How the uniaxial strain along z controls the volume per atom of Hf (hcp)

The question here is at which uniaxial strain along z the volume per atom of Hf (hcp) reaches 22.62 Å³, within 0.02 Å³, and we answer it with PBE calculations in the unnamed code. We're limited here, because the only settings available for a run are -2.5, 0, +0.5, +1 and +2 %.

We start at +0.5 %, which gives 22.66 Å³. What we have so far is too high. Physics helps here: stretching a crystal usually gives it more volume. Following that, the next setting is 0 %, and it gives 22.55 Å³. No available setting reaches the target. Between 0 % and +0.5 %, which are neighbours, the results straddle 22.62 Å³ without either landing within the tolerance. The closer result belongs to +0.5 %, at 22.66 Å³, and if we draw a straight line between the two points, the target falls at about +0.32 %.